**Searching among crystals of space group R-3 that contain oxygen for a crystal with a chosen mean nearest-neighbour distance**

Among 10 crystals of space group R-3 that contain oxygen, the aim is to find a crystal with a mean nearest-neighbour distance of 2.058 Å, within 0.007 Å. Each candidate is calculated in turn, using r2SCAN in VASP.

The table below gives the mean atomic mass of each candidate, which is available before the search begins.

| candidate | mean atomic mass (u) |
|---|---|
| SnPbO3 | 75 |
| Sc3AlO6 | 26 |
| TaSn2BiO6 | 72 |
| La2TiZnO6 | 49 |
| AlInO3 | 38 |
| CdSnO3 | 56 |
| Nb3RuO8 | 42 |
| ScGaO3 | 33 |
| VAgO3 | 41 |
| AgNbO3 | 50 |

In earlier results for crystals of space group R-3 that contain oxygen, crystals whose mean atomic mass is higher mostly have a mean nearest-neighbour distance that is larger, which serves as a guide for the selection. Starting the search, ScGaO3 is calculated first and gives 2.001 Å. This is too low, so the next candidate should have a higher mean atomic mass. The choice is Nb3RuO8, whose mean atomic mass is 42 u, and it gives 2.052 Å. Since the result lies within the tolerance around the target of 2.058 Å, this crystal is the one sought, and the search is complete.